Among 12 crystals of space group I4/mmm that contain zinc, a crystal with a formation energy of 0.148 eV/atom, within 0.020 eV/atom, was sought. The formation energy was calculated for one candidate at a time with LDA in VASP.

The candidates and their mean nearest-neighbour distances, as obtained in earlier calculations, are as follows.

```
candidate   mean nearest-neighbour distance (Å)
NaMg2Zn2                                 2.7822
KZn2Al2                                  2.7287
NaZn2Al2                                 2.6693
NaZn2Ga2                                 2.6022
NaZn2In2                                 2.7947
Zn5Te2S3                                 2.4420
RbZn2Al2                                 2.7700
Zn2SnTeSe2                               2.5873
ZnBi2                                    2.9922
Zn2AlCu5                                 2.5243
SrZn2Ag2                                 2.6893
CsZn2Al2                                 2.8126
```

Earlier results for crystals of space group I4/mmm that contain zinc show that those with a larger mean nearest-neighbour distance mostly have a higher formation energy. This trend guided the choice of candidates.

The calculation for Zn5Te2S3, taken first, yields −0.391 eV/atom.

The value lies below the target. CsZn2Al2, whose mean nearest-neighbour distance is larger at 2.8126 Å, was calculated next and gives 0.200 eV/atom.

From a straight line through the previous two results, the target corresponds to a mean nearest-neighbour distance of about 2.7800 Å. NaMg2Zn2, at 2.7822 Å, is nearest among those left. Its result is 0.143 eV/atom.

This crystal is the one sought, and the search ends after three runs.